Target: a band gap of 2.42 eV ± 0.20 eV, sought among 12 crystals that contain oxygen. Each candidate is a separate PBE calculation in GPAW.

The candidates and their mean nearest-neighbour distances, as obtained in earlier calculations, are as follows:

| candidate | structure | mean nearest-neighbour distance (Å) |
|---|---|---|
| SiGeCSO | Cc | 1.83 |
| NaBiO2 | P4mm | 2.25 |
| YTiO3 | P6_3/mmc | 2.06 |
| CeHf3O8 | Pm-3m | 2.23 |
| KTiSO | Pmm2 | 2.23 |
| LaYAl2O6 | P-3m1 | 1.96 |
| ScTaPb2O6 | Amm2 | 2.05 |
| Ti2ZnGeO6 | R3 | 1.94 |
| HfSiO4 | I4_1/a | 1.75 |
| Li4NbO4 | I4/m | 1.95 |
| CaTiO3 | I4/mcm | 2.06 |
| Y2Si2O7 | C2/m | 1.76 |

For crystals that contain oxygen, earlier results link a larger mean nearest-neighbour distance to a smaller band gap in most cases, so candidates were chosen with this in mind.

The first candidate is CeHf3O8, with a band gap of 2.00 eV. The value is below the target, so YTiO3 is chosen for its smaller mean nearest-neighbour distance of 2.06 Å. Its result is 0.00 eV. Against expectation, YTiO3 took the result away from the target. Clearly more than mean nearest-neighbour distance is involved. The search proceeds with the remaining candidates. With the result too low, the next choice is SiGeCSO, which has a smaller mean nearest-neighbour distance (1.83 Å). The calculation gives 2.30 eV. That matches 2.42 eV closely enough, so the search stops after three runs.